## The biaxial strain in the (0001) plane that brings AlInO3 (R-3c) to a chosen mean nearest-neighbour distance

At what biaxial strain in the (0001) plane does the mean nearest-neighbour distance of AlInO3 (R-3c) reach 1.965 Å, within 0.002 Å? Calculations with PBE in VASP 6.6.1 answer the question. Runs were possible at a fixed set of values, namely -1, 0, +1 and +2 %.

At +2 %, the first calculation yields 1.988 Å.
The value stands too high at this point. Because stretching a crystal usually moves its atoms apart, the right move is clear. The search goes to +1 %. There it finds 1.976 Å.
A linear estimate from the last two runs puts the target near +0.1 %. We run at 0 %, the nearest setting. The result is 1.964 Å.
This result is close enough to the target of 1.965 Å. The search is over after three runs.